### Screening crystals of space group I-4 for a target minimum direct gap

I have 9 crystals of space group I-4 to choose from, and I want one with a minimum direct gap of 1.0 eV within 0.2 eV. I compute the minimum direct gap for one candidate at a time, with HSE06 in VASP. I did not relax the structures in this step. They come from an earlier relaxation with r2SCAN. For every candidate I already have the mean atomic mass, given in this table.

```
candidate,mean atomic mass (u)
Zr2GeSnO8,41.8
VBO4,21.0
MoSnS4,57.1
InTlAg2S4,82.9
Li2CuPS4,29.6
ZrGe5Pb4,128.3
ZnCuAgSnS4,60.5
Al4InSb4P,74.1
Ti2SiGeO8,27.0
```

I used a trend from earlier results for crystals of space group I-4. Those with a higher mean atomic mass mostly have a smaller minimum direct gap.

I started with Zr2GeSnO8. Its minimum direct gap comes out as 5.5 eV. Since the result is too high, I moved to ZrGe5Pb4, whose mean atomic mass is higher at 128.3 u. The result is 0.6 eV. The value is too low. So the next pick is InTlAg2S4, whose mean atomic mass is lower, at 82.9 u. It gives 0.9 eV. With this result, I have found the crystal I was looking for, after three runs.